The aim is to find, among 12 crystals that contain phosphorus, one with a shear modulus of 46 GPa (tolerance 1 GPa). Candidates are calculated one by one using PET-OMAD-S in UPET.

The candidates and their volumes per atom, as obtained in earlier calculations, are as follows:

\begin{tabular}{lr}
\hline
candidate & volume per atom (Å³) \\
\hline
Ta3Nb3P2N4 (P1) & 12.443 \\
Al2Ga4As3P3 (P3m1) & 21.462 \\
Al3Ga3Sb2As2P2 (Pc) & 23.779 \\
AlGa2P3 (I-4m2) & 20.228 \\
K4Ag2AsP (Amm2) & 28.083 \\
AlGaInP3 (P3m1) & 21.931 \\
AlGa2InP4 (P-42m) & 21.443 \\
In6SbAs2P3 (P-4m2) & 27.735 \\
Ga3InBiSb2P (Cm) & 28.299 \\
Al2GaAs2P (Cm) & 21.964 \\
Al2GaIn2As4P (Cm) & 24.236 \\
Al5InAs3P3 (Pm) & 22.418 \\
\hline
\end{tabular}

Earlier work on crystals that contain phosphorus suggests that their volumes per atom and shear moduli mostly move in opposite directions, a larger volume per atom going with a lower shear modulus. That guided the selection here. Al2GaAs2P is calculated first and gives 38 GPa. As the result falls short of the target, the next candidate has a smaller volume per atom. AlGa2P3 (20.228 Å³) yields 44 GPa. To bring the value up, a candidate with a smaller volume per atom is needed. Ta3Nb3P2N4, whose volume per atom is 12.443 Å³, gives 130 GPa. The search ended without a match. On the results gathered and the rule that guided the search, the wanted crystal should have a volume per atom between 12.443 Å³ and 20.228 Å³, but none of the untried candidates falls in that range. The closest result was that of AlGa2P3, at 44 GPa.